**Search among crystals of four elements for a chosen effective electron mass**

The question here is which of 12 crystals of four elements has an effective electron mass of 0.646 mₑ, within 0.020 mₑ. The effective electron mass was calculated with SCAN in VASP 6.6.1, for one candidate at a time. We did not relax the structures again. They had already been relaxed with PBEsol.

The following table lists the band gap of each candidate, taken from earlier calculations.

```json
[
  {"candidate": "RbTiCuN2 (P-4m2)", "band gap (eV)": 1.054},
  {"candidate": "Sr2ZrPbO6 (Pmm2)", "band gap (eV)": 1.296},
  {"candidate": "AlGaInP3 (Pmm2)", "band gap (eV)": 1.602},
  {"candidate": "ScAlGa2N4 (P-42m)", "band gap (eV)": 2.954},
  {"candidate": "Sr2ZrHfO6 (Pmm2)", "band gap (eV)": 4.082},
  {"candidate": "Zn3GaBN4 (Cc)", "band gap (eV)": 0.886},
  {"candidate": "LaMgScO4 (I4mm)", "band gap (eV)": 3.231},
  {"candidate": "GaIn2BN4 (P3m1)", "band gap (eV)": 0.661},
  {"candidate": "Sr2HfTiO6 (Pmm2)", "band gap (eV)": 2.786},
  {"candidate": "V4Co4SiGe3 (P-43m)", "band gap (eV)": 0.899},
  {"candidate": "BaCaHf2O6 (Amm2)", "band gap (eV)": 4.301},
  {"candidate": "Al5Sb3AsP (Cm)", "band gap (eV)": 1.024}
]
```

Earlier results for crystals of four elements show that those with a larger band gap mostly have a larger effective electron mass. We use this to guide the choice of candidates.

1. A first calculation for Al5Sb3AsP gives 0.366 mₑ.
2. Too low a value calls for a larger band gap. The next candidate is AlGaInP3, at 1.602 eV, and it gives 0.284 mₑ.
3. For AlGaInP3, the value moved away from the target instead of toward it. Clearly the band gap is not the only factor, but the search goes on. Since the result is too low, we moved to a larger band gap and calculated ScAlGa2N4 (2.954 eV), obtaining 0.270 mₑ.
4. Here the rule of thumb does not hold: ScAlGa2N4 moves the result away from the target. Other factors besides the band gap evidently matter, and the search continues. Since the result is too low, we moved to a larger band gap and calculated Sr2ZrHfO6 (4.082 eV), obtaining 0.596 mₑ.
5. A straight line through the last two results puts the target at a band gap of about 4.255 eV. Of the candidates left, BaCaHf2O6 comes nearest (4.301 eV), and it gives 0.627 mₑ.

This crystal therefore meets the requirement, and no further candidates need to be calculated.